This search covers 13 crystals that contain selenium. The target is a band gap of 0.892 eV, with a tolerance of 0.080 eV, and I calculate the candidates singly with HSEsol in VASP 6.6.1. All structures were relaxed beforehand with PBE, and I kept them fixed for the calculations reported here.

The following table lists the known mean atomic mass for each candidate.

| candidate | mean atomic mass (u) |
|---|---|
| GePb3TeSe3 (Cm) | 132.3 |
| CaTi2PbSeO5 (Amm2) | 50.2 |
| Zr3TiSe8 (Amm2) | 79.4 |
| Zn3Te2Se (Cmc2_1) | 88.4 |
| Ba4Cu2Se3O3 (Cm) | 80.1 |
| TaVSe5 (Pmm2) | 89.5 |
| Zn3Se2S (P6_3mc) | 64.4 |
| InCuSe2 (I-42d) | 84.1 |
| Hg2Pb3Se2S3 (R3m) | 127.7 |
| Pb6Se5S (C2/m) | 139.2 |
| Hg2TeSe (R3m) | 151.9 |
| Sc3CuTeSeS3 (P-6) | 55.7 |
| Li3PSe2S2 (Fmm2) | 34.2 |

Among crystals that contain selenium, earlier results show that a higher mean atomic mass mostly goes with a smaller band gap. I let this guide which candidate to try. I started with Li3PSe2S2. Its band gap comes out as 3.213 eV. The value is above the target. I therefore chose Hg2Pb3Se2S3, with its higher mean atomic mass of 127.7 u, and got 0.389 eV. The value is too low. So the next pick is TaVSe5, whose mean atomic mass is lower, at 89.5 u. It gives 0.858 eV. This is the crystal I was looking for, so the search ends after three runs.